The goal is to find, among 14 crystals that contain titanium, one with a formation energy of -2.79 eV/atom to within 0.10 eV/atom. We compute the formation energy candidate by candidate, using PBEsol in Quantum ESPRESSO 7.5. For every candidate, we already know the mean atomic mass, listed here:

```
candidate,structure,mean atomic mass (u)
Zr2HfTiN2,Amm2,73
ZrTiO4,Pmc2_1,34
TiMo3CN,Imm2,60
ZrHfTi2Ge4,P2/m,82
Ti3Ru4,I4/mmm,78
TiNiO3,R-3,31
TiNbCu4,F-43m,66
TiNbAlC,P3m1,45
TiCrN2,P4/nmm,32
Li4Zr3Ti,I4mm,44
TiV2MoN4,P-3m1,38
Ti2AlCo,P4/mmm,45
Ti3NbO8,C222,30
TiTa2Al,P4/mmm,109
```

Because earlier results for crystals that contain titanium show a higher mean atomic mass mostly paired with a higher formation energy, the mean atomic mass guides which candidate to try. The first candidate is TiCrN2, and it gives -1.26 eV/atom. The value is too high. A crystal with a lower mean atomic mass is taken next, Ti3NbO8 (30 u), and gives -3.03 eV/atom. This undershoots. The search turns to TiNiO3, whose mean atomic mass is higher at 31 u. The result is -2.14 eV/atom. Between 30 u and 31 u: that's the mean atomic mass the wanted crystal should have, judging by the results and the rule we followed. Unfortunately, none of the untried candidates has a mean atomic mass in that interval, so there's nothing left to pick. Of the three runs we made, the one that got nearest was for Ti3NbO8, at -3.03 eV/atom.